Among 11 films with (100) faces, we search for one with an ionisation energy of 8.02 eV, within 0.20 eV, calculating each candidate in turn with HSE06@PBE in GPAW 26.7.0. The structures come from an earlier relaxation with r2SCAN. The table below shows the band gap of every candidate, taken from earlier calculations.

```
candidate	crystal structure	film	band gap (eV)
Na2TeO3(100)	Pma2	21.2 Å	3.70
K5Br2Cl3(100)	C2/m	13.3 Å	5.09
SiO2(100)	rutile	12.6 Å	6.74
NaLuSeS(100)	I4_1md	11.2 Å	3.29
GeSnO4(100)	I-4m2	3.9 Å	4.04
Ca2ZnN2(100)	I4/mmm	3.6 Å	1.25
CdHgS2(100)	Pca2_1	10.8 Å	1.92
PbHBrO(100)	Pnma	3.6 Å	3.59
Li2GePbS4(100)	I-42m	9.7 Å	2.73
BaH2(100)	Pnma	9.9 Å	3.79
Al2O3(100)	C2/m	22.9 Å	6.22
```

Earlier data on films with (100) faces suggest that the band gap and the ionisation energy rise together: a larger band gap mostly comes with a higher ionisation energy. The choice of candidates follows this.

First up is K5Br2Cl3(100), yielding 7.32 eV. That is too low, so we pick a crystal with a larger band gap: Al2O3(100), with 6.22 eV. It gives 8.11 eV. That matches the target of 8.02 eV, and the search ends after two runs.